Finding the biaxial strain in the (0001) plane that gives Al2O3 (R-3c) the wanted minimum direct gap

We looked for the biaxial strain in the (0001) plane at which the minimum direct gap of Al2O3 (R-3c) comes to 6.093 eV, give or take 0.030 eV. All runs were done with PBE in VASP. We only have calculations at -3.6, -2.4, -1.2 and 0 %, so those are the settings to choose from.

The search begins at 0 %, with a result of 5.853 eV.

At the end of the range, the first run gave a value that is too low. That leaves settings on one side only. Next is -1.2 %, which gives 6.090 eV.

It is within the tolerance, so the search is done after two runs.